The task for NbWMo2 (Cmm2) is to find the strain along [100] under uniaxial stress that brings its uniaxial stress to -4.6 GPa, within 1.0 GPa, using PET-OMat-S calculations in UPET 0.3.1. Runs can be done at -3, -1.5, +1.5 and +3 % only.

First run at +3 %: 8.9 GPa. Result too high at this point. It is known that more stretching needs more tensile stress. Following that, -1.5 % was tried and gave -5.0 GPa. That is within tolerance, so the search stops here.